## The volume per atom of ZrHf2Ti3H6 (Pm) as a function of strain along [001] under uniaxial stress: locating the target

For ZrHf2Ti3H6 (Pm), we are looking for the strain along [001] under uniaxial stress that gives a volume per atom of 11.520 Å³ within 0.009 Å³. Each run is a PBE calculation in VASP. Runs are only possible at -1.2, 0, +1.2 and +2.4 %.

We started at +1.2 % and got 11.461 Å³.
So far the result is too low. Since stretching a crystal usually gives it more volume, we moved to +2.4 % next, and that gave 11.520 Å³.
With that inside the tolerance, we can stop. The search used two runs altogether.